Using GPAW and PBEsol, the ionisation energy of 13 films that contain lithium is calculated candidate by candidate until one reaches 7.09 eV within 0.10 eV. From earlier calculations we already have the band gap for every candidate:

```
candidate	crystal structure	film	band gap (eV)
Li2HCl(11-20)	R-3m	11.6 Å	3.569
Li4PH(001)	I4_1/a	9.0 Å	1.413
LiC(010)	Immm	16.9 Å	2.625
LiAlH4(110)	P-43m	14.2 Å	3.258
Li3Ag2I5(110)	–	10 Å, Ag at the surface	1.704
Li3AuS2(010)	Ibam	16.9 Å	1.960
Li2LuBiS4(010)	C2/m	5.8 Å	0.565
Li3P(10-10)	P6_3/mmc	3.6 Å	0.868
Li2BrCl(11-20)	P3m1	16.0 Å	5.125
KNaLi2Te2(110)	Pmma	9.3 Å	2.059
Na2Li3I5(001)	–	15 Å, Na at the surface	4.070
Li2Se(111)	antifluorite	3.4 Å	3.136
LiSbBr2F2(100)	Pmn2_1	5.9 Å	2.146
```

Among films that contain lithium, earlier results show that the ionisation energy is mostly higher where the band gap is larger. This rule guides the search. We begin with Li4PH(001) and obtain 3.40 eV. As the value falls short of the target, the next candidate should have a larger band gap. This is Li2BrCl(11-20), at 5.125 eV, which gives 7.16 eV. The search ends with Li2BrCl(11-20) at 7.16 eV, after two runs.